### Finding the right pressure for a chosen basal-plane product of resistivity and mean free path in WSi2 (I4/mmm)

Calculations with r2SCAN, run in the unnamed code, are used to find the pressure that brings the basal-plane product of resistivity and mean free path of WSi2 (I4/mmm) to 54.987 ×10⁻¹⁶ Ω m², allowing 0.070 ×10⁻¹⁶ Ω m² either way. The calculations can only be run at a fixed set of settings, however: 0, 2, 4 and 6 GPa.

A first calculation at 0 GPa comes out at 55.523 ×10⁻¹⁶ Ω m². The search began at an extreme setting, and the result came out too high. That leaves settings on one side only. Trying 2 GPa next gives 55.025 ×10⁻¹⁶ Ω m². That is within the tolerance, so the search stops here.